# Finding the strain along [100] under uniaxial stress that gives CaCu2O3 (Pmmn) a chosen density

We want the strain along [100] under uniaxial stress at which CaCu2O3 (Pmmn) has a density of 4.896 g/cm³, within 0.005 g/cm³. To find it, runs are made with HISS in the unnamed plane-wave code. Only the settings -3, -1.5, 0, +1.5 and +3 % are available for calculation.

We begin at −1.5 %, which gives 4.923 g/cm³. So far the result is too high. Given that stretching a crystal usually lowers its density, the setting on the side indicated is +1.5 %, and it yields 4.875 g/cm³. A linear estimate from the last two runs puts the target at roughly +0.2 %. We therefore run at 0 %, the closest available setting, and obtain 4.899 g/cm³. The value lies inside the tolerance, so the search finishes with three runs.